The question for LuGaO3 (P6_3/mmc) is which biaxial strain in the (0001) plane gives a density of 8.12 g/cm³ within 0.01 g/cm³. Runs with PET-OMAD-S in UPET settle it. Only the settings -0.5, 0, +0.5 and +1 % can be computed, and the search is restricted to them.

Starting from 0 %, the calculation returns 8.16 g/cm³.
Setting +0.5 % is tried next and gives 8.12 g/cm³. The choice follows from the last result being too high, since stretching a crystal usually lowers its density.
The result is close enough to 8.12 g/cm³, and no further runs are needed.